**Choice of the biaxial strain in the (10-10) plane for a given mean nearest-neighbour distance of ZnCdSn2O6 (R3)**

We search for the biaxial strain in the (10-10) plane that brings the mean nearest-neighbour distance of ZnCdSn2O6 (R3) to 2.0522 Å ± 0.0010 Å. All runs use PBEsol in VASP. Only the settings -2.25, -1.5, -0.75 and 0 % can be used.

A first calculation at 0 % yields 2.0654 Å.
The value so far is too high. Since stretching a crystal usually moves its atoms apart, the next setting is −0.75 %. It gives 2.0587 Å.
A straight line through the last two runs reaches the target at about −1.48 %. The nearest available setting is −1.5 %. It gives 2.0524 Å.
That is close enough to 2.0522 Å. No further runs are needed.